# Search over biaxial strain in the (001) plane for a chosen density of TiN (rock salt)

The aim was to find the biaxial strain in the (001) plane at which the density of TiN (rock salt) reached 5.48 g/cm³, within 0.02 g/cm³. Calculations with MEAM in LAMMPS 22 Jul 2025 were used. Runs were possible only at -2, -1, 0, +1 and +2 %.

The search started at 0 %, which gave 5.40 g/cm³. The value so far was too low. Since stretching a crystal usually lowers its density, the next run used -2 %, which gave 5.58 g/cm³. A linear estimate from the last two runs put the target near -0.9 %. The run at -1 %, the closest setting available, gave 5.49 g/cm³. The result fell inside the tolerance, so no further runs were made. The search took three runs.